**Finding the pressure that gives CaSi (Cmcm) a target lattice parameter a**

For CaSi (Cmcm), I want the pressure that puts the lattice parameter a at 4.390 Å, within 0.010 Å. The runs use PET-OMat-S in UPET. I can give results for 0, 2, 4, 6 and 8 GPa only, since these are the settings at which runs are possible.

The first run, at 0 GPa, gives 4.555 Å. The last result was too high. Since pressure usually shortens the lattice parameters, the target lies toward 2 GPa, and that run gave 4.494 Å. A straight line through the last two runs reaches the target at about 5.4 GPa. The nearest available setting is 6 GPa, which gives 4.391 Å. This falls within the tolerance, so I ended the search.

The table below lists all runs described above, in the order I made them.

\begin{tabular}{lr}
\hline
pressure (GPa) & a (Å) \\
\hline
0 & 4.555 \\
2 & 4.494 \\
6 & 4.391 \\
\hline
\end{tabular}